**Finding the biaxial strain in the (001) plane for a target in-plane stress in CaClF (P4/nmm)**

At which biaxial strain in the (001) plane does the in-plane stress of CaClF (P4/nmm) reach 1.095 GPa, within 0.200 GPa? We answer this with r2SCAN calculations in VASP 6.6.1. Runs are restricted to -3, -1.5, +1.5 and +3 %, and no other settings can be requested.

The first run, at -3 %, gives -2.442 GPa.

More stretching needs more tensile stress. With the value so far too low, the search continues at -1.5 %, which yields -1.258 GPa.

A linear estimate from the last two points puts the target near +1.5 %. We run at +1.5 %, the closest setting, and get 1.185 GPa.

With 1.185 GPa at +1.5 %, the target of 1.095 GPa is reached after three runs.